The task is to find, among 9 crystals of space group P-31m, a crystal with a formation energy of −1.253 eV/atom, give or take 0.030 eV/atom. Calculations with LDA, carried out in Quantum ESPRESSO 7.5, are made for one candidate after another. The table below lists, for each candidate, the volume per atom obtained in earlier calculations.

| candidate | volume per atom (Å³) |
|---|---|
| SrPd2O6 | 13.226 |
| K2SnBi2S6 | 26.275 |
| Mo2N | 11.803 |
| Zr10SiSb6As | 20.054 |
| V6PN2 | 11.337 |
| CdP2O6 | 9.477 |
| CdAs2O6 | 10.923 |
| Ti2N | 11.623 |
| SrPt2O6 | 13.422 |

The choice of candidates is guided by what earlier results show for crystals of space group P-31m, namely that those with a larger volume per atom mostly have a higher formation energy.

Taking CdP2O6 first, we obtain −2.237 eV/atom. The result falls short of the target. We therefore choose Zr10SiSb6As, with its larger volume per atom of 20.054 Å³, and the calculation gives −0.931 eV/atom. That result is too high, so a crystal with a smaller volume per atom comes next: SrPt2O6, whose volume per atom is 13.422 Å³. It gives −1.351 eV/atom. At this point the search comes to an end without finding the crystal it was after. Both the guiding rule and the earlier results indicate a volume per atom between 13.422 Å³ and 20.054 Å³, but among the candidates not yet tried there is none whose volume per atom lies between these bounds. The closest of the computed values was that of SrPt2O6, namely −1.351 eV/atom.